The task is to find, among 10 crystals of space group Cmmm, a crystal with a volume per atom of 12.28 Å³, give or take 0.20 Å³. We compute the candidates one by one with rigid-ion Morse in LAMMPS.

Known values of the mean atomic mass for the candidates:

| candidate | mean atomic mass (u) |
|---|---|
| Ba4CaZr5O15 | 51.42 |
| Sr3ZrSn2O9 | 49.03 |
| Zr3SiO8 | 35.81 |
| Mg3ZnO4 | 25.29 |
| ZrTi2SiO8 | 28.59 |
| ZrSi3O8 | 25.29 |
| MgZnO2 | 30.42 |
| Zr2Sn3O10 | 46.57 |
| BaSr2Zr3O9 | 48.68 |
| TiSn3O8 | 44.33 |

In crystals of space group Cmmm, a larger volume per atom mostly goes with a higher mean atomic mass, according to earlier results. This guides the search.

We calculate BaSr2Zr3O9 first and get 14.51 Å³. The value is above the target. We move to a lower mean atomic mass and try Zr3SiO8 (35.81 u), which gives 11.61 Å³. The value is below the target. We move to a higher mean atomic mass and try TiSn3O8 (44.33 u), which gives 11.58 Å³. The result for TiSn3O8 moved away from the target, against the rule of thumb. So the mean atomic mass is not all that counts. We continue. Since the result is too low, the next candidate has a higher mean atomic mass: Zr2Sn3O10, at 46.57 u, giving 12.30 Å³. That matches 12.28 Å³. The search ends after four runs.